The question was which of 10 crystals that contain selenium had a minimum direct gap of 0.15 eV, within 0.02 eV. We calculated the minimum direct gap one candidate at a time, with optB88-vdW in SIESTA. All the crystal structures had been relaxed beforehand with rev-vdW-DF2, and those were the structures the calculations used. This was the mean atomic mass we already knew for each candidate:

```
candidate	mean atomic mass (u)
Sb2Se3 (Pnma)	96.1
Mo2SeS3 (P2_1/m)	61.2
W2Mo2Te5Se3 (P3m1)	119.5
GeSe (R3m)	75.8
BiSb3Te4Se2 (R3m)	124.3
Ge2Sn2TeSe3 (Pm)	93.4
ScGe2SbSe5 (P3m1)	78.5
PtSnSe2S2 (P3m1)	89.3
Ge4Se3S (Pmc2_1)	69.9
Ge2SeS (P2_1/m)	64.1
```

For crystals that contain selenium, earlier results suggested that when the mean atomic mass was higher, the minimum direct gap was mostly smaller. That steered the choice. The first candidate was Mo2SeS3, and its minimum direct gap came out as 1.41 eV. That was too high, so the next crystal had a higher mean atomic mass. It was BiSb3Te4Se2, with 124.3 u, and it gave 0.15 eV. This was the crystal we wanted, so we stopped there.